To find the pressure that brings the volume per atom of CaO (rock salt) to 13.8 Å³ (within 0.1 Å³), I ran a series of PET-MAD-S 1.6 calculations with UPET. The settings available are 0, 5, 10, 15 and 20 GPa. No other values can be run.

Starting at 5 GPa, the run gives 13.2 Å³. At this point the result is too low. The physics helps here: pressure lowers the volume per atom. So 0 GPa is the sensible next step, and it returns 13.8 Å³. That is within the tolerance, so the search stops here.